Selection among point defects in crystals that contain calcium by change in volume per atom

One of 13 point defects in crystals that contain calcium is to be identified whose change in volume per atom comes to -2.098 %, within 0.200 %. The candidates are calculated in turn with PBE in CP2K 2026.2. The following table lists the candidates together with their distance to the site's neighbours, taken from earlier calculations.

```
candidate  crystal structure                                             defect  mean distance to neighbours (Å)
CaCdPCl                 Pmm2                                            12.5% S                            2.669
SrCaTi2O6              I-42m                                           16.7% Cl                            2.573
CaTl               CsCl type                                           12.5% Hf                            3.211
Sr2CaO3                P-3m1  16.7% N, −2.4% biaxial strain in the (0001) plane                            2.600
CaAl2            cubic Laves                         Ge-doped, cell of 24 atoms                            2.872
CsCaYTe3                Cmcm                         Bi-doped, cell of 36 atoms                            3.245
CaZnCd                  Ima2                                           12.5% Au                            3.090
SrCaCu2O4             I4/mmm                                             25% Au                            2.072
CaFe2As2              I4/mmm                                             25% Ru                            2.410
SrCaSn                  Pnma                                            12.5% Y                            3.707
SrCaH4                Pmn2_1                                            6.25% O                            2.400
CaPd2Ge2              I4/mmm                                             25% Ga                            2.546
CaSnO3      cubic perovskite                         Sr-doped, cell of 40 atoms                            2.915
```

In earlier results for point defects in crystals that contain calcium, the distance to the site's neighbours and the change in volume per atom mostly move in opposite directions, a larger distance to the site's neighbours corresponding to a smaller change in volume per atom. This trend directs the search.

SrCaTi2O6 with 16.7% Cl is calculated first and gives 18.620 %.

Too high a result calls for a larger distance to the site's neighbours. The candidate SrCaSn with 12.5% Y, at 3.707 Å, gives -2.209 %.

The search ends with SrCaSn with 12.5% Y, which gives -2.209 % and thus meets the target of -2.098 %.